Among 11 crystals that contain phosphorus, which has a bulk modulus of 78.42 GPa, within 2.00 GPa? To find out, we calculated the bulk modulus of one candidate at a time with PET-MAD-S 1.6 in UPET 0.3.1.

The table below gives the mean nearest-neighbour distance for each candidate, as obtained in earlier calculations.

| candidate | structure | mean nearest-neighbour distance (Å) |
|---|---|---|
| Ga4SbAsP2 | Cm | 2.41 |
| AlP | NiAs type | 2.52 |
| Al2Ga2SbAsP2 | Pm | 2.42 |
| Nb2BP | P6_3/mmc | 2.36 |
| GaP | wurtzite | 2.36 |
| Ga6AsP4N | P1 | 2.20 |
| Al2In2Sb2AsP | Pm | 2.56 |
| Rb4PCl | P-6m2 | 3.36 |
| AlIn2As2P | Pm | 2.50 |
| AlGa3Sb2P2 | P3m1 | 2.46 |
| Al5In2Sb3AsP3 | Cm | 2.49 |

Earlier results for crystals that contain phosphorus show that those with a larger mean nearest-neighbour distance mostly have a lower bulk modulus. We use this to guide the choice of candidates.

The search begins with Ga6AsP4N. Its bulk modulus is 86.91 GPa. Too high a value calls for a larger mean nearest-neighbour distance. The next candidate is GaP, at 2.36 Å, and it gives 79.65 GPa. The search is complete: this is the crystal being looked for.